Find the pressure that brings the lattice parameter a of CdHgS2 (P3m1) to 4.025 Å within 0.006 Å. Calculations use Stillinger-Weber in LAMMPS 22 Jul 2025. Calculations can only be run at the following settings: 0, 2, 4 and 6 GPa.

At 4 GPa the result is 4.055 Å.

So far the result is too high, and pressure usually shortens the lattice parameters. This points to 6 GPa, where we obtain 4.021 Å.

That is close enough to the target, so we stop here.